The aim here is to find the pressure at which the lattice parameter c of HfSnO4 (R-3m) reaches 17.741 Å within 0.010 Å, using PET-MAD-S 1.6 calculations in UPET 0.3.1. Runs are available at 0, 2.5, 5 and 7.5 GPa and at no other settings, which means the setting in question can only be one of these.

The first run, at 0 GPa, gives 17.967 Å.

It is known that pressure usually shortens the lattice parameters. With the current value too high, this pointed the search toward 2.5 GPa, and the run there gave 17.888 Å.

A linear estimate from the last two results places the target near 7.2 GPa. The closest setting available is 7.5 GPa, where the value is 17.746 Å.

Since the value is within the tolerance, the search ends at this run, having used three runs in total.